Which strain along [001] under uniaxial stress gives ZrHfTe2Se2 (P2/m) a uniaxial stress of 1.159 GPa, within 0.200 GPa, is determined here by calculations with r2SCAN+D3(BJ) in VASP. Runs could be performed at -2.4, -1.2, +1.2 and +2.4 % and at no other settings.

At -2.4 %, the first run yields -2.240 GPa.

The value so far was too low. Since more stretching needs more tensile stress, the next run moved to -1.2 %, which gave -1.138 GPa.

On a straight line through the two latest results, the target falls at about +1.3 %, and the run at +1.2 %, the nearest available setting, gives 1.085 GPa.

Since this is within the tolerance of the target value, the search was complete after three runs.